# Finding the share of Zn replaced by Mg at which Zn3CdSe2S2 (Cmm2) reaches a target density

To find the share of Zn replaced by Mg at which the density of Zn3CdSe2S2 (Cmm2) is 3.39 g/cm³, within 0.08 g/cm³, I ran a series of calculations with PBEsol in Quantum ESPRESSO. Runs are possible only at 0, 33.3, 66.7 and 100 %, so that is the set of settings to choose from.

My starting point was 0 %, and the result there was 4.99 g/cm³.

Since the starting run sat at the extreme end of the range and its result was already too high, the search could only move the other way. I tried 33.3 % next and got 4.43 g/cm³.

A linear estimate from the last two runs gives roughly 95 %, and since 100 % is the nearest available setting, I ran that and obtained 3.41 g/cm³.

Since this lies within the tolerance, the search was complete after three runs.